### Finding a target formation energy among crystals of space group Pmmm that contain gold

Candidates come from a set of 9 crystals of space group Pmmm that contain gold, and PBE calculations in SIESTA give the formation energy of each in turn until one reaches 0.096 eV/atom, within 0.020 eV/atom. The table below collects the volume per atom of the candidates from earlier calculations.

| candidate | volume per atom (Å³) |
|---|---|
| BaLaAu10 | 22.2 |
| Zn4Ag2AuPt | 15.7 |
| Fe4Co2AgAu | 13.4 |
| InAu2Pd | 18.0 |
| Fe2CoAu | 13.5 |
| Zn4AuPd2Pt | 14.8 |
| Zn4Cu2AuPt | 14.2 |
| FeNiAuPt | 14.3 |
| InNiAu2 | 16.9 |

Among crystals of space group Pmmm that contain gold, a larger volume per atom mostly goes with a lower formation energy, according to earlier results. The search uses this to choose among the candidates.

We start with Zn4Cu2AuPt, which gives -0.262 eV/atom. The result lies below the target. We move to a smaller volume per atom and take Fe4Co2AgAu (13.4 Å³), which yields 0.163 eV/atom. A straight line through the last two results puts the target at a volume per atom of about 13.5 Å³. Of the remaining candidates, Fe2CoAu comes nearest (13.5 Å³) and gives 0.092 eV/atom. The search therefore ends with this crystal as the one sought.